The aim is to find the strain along [001] under uniaxial stress at which Si2Ge (I-4m2) has a mean nearest-neighbour distance of 2.4066 Å (tolerance 0.0007 Å). Calculations were run with PBE in GPAW 26.7.0. The available settings are limited to -2, -1, 0, +1 and +2 %.

Starting at 0 %, the value obtained is 2.4025 Å.

It is known that stretching a crystal usually moves its atoms apart. As the value at this point was too low, +2 % was chosen next and returned 2.4103 Å.

On a straight-line estimate the target falls at about +1.1 %, so the next run is at the nearest setting, +1 %. It gives 2.4063 Å.

That lies close enough to 2.4066 Å, and the search stops after three runs.